Finding the pressure that gives H6C14SN2OF2 (P-1) the wanted maximum zone-centre phonon frequency without LO shift

We want to find the pressure that brings the maximum zone-centre phonon frequency without LO shift of H6C14SN2OF2 (P-1) to 3229.71 cm⁻¹, within 2.00 cm⁻¹. The maximum zone-centre phonon frequency without LO shift is calculated with r2SCAN+D3(BJ), using the unnamed plane-wave code. Calculations can be run only at the following settings: 0, 1, 2, 3 and 4 GPa.

A first run at 1 GPa gives 3218.25 cm⁻¹. That is below the target, but one point does not tell which way to go. A run at 3 GPa gives 3231.09 cm⁻¹. That is within the accepted range of the target, so the search finishes here. If one interpolates between the runs, the 3229.71 cm⁻¹ mark would be hit at roughly 2.79 GPa.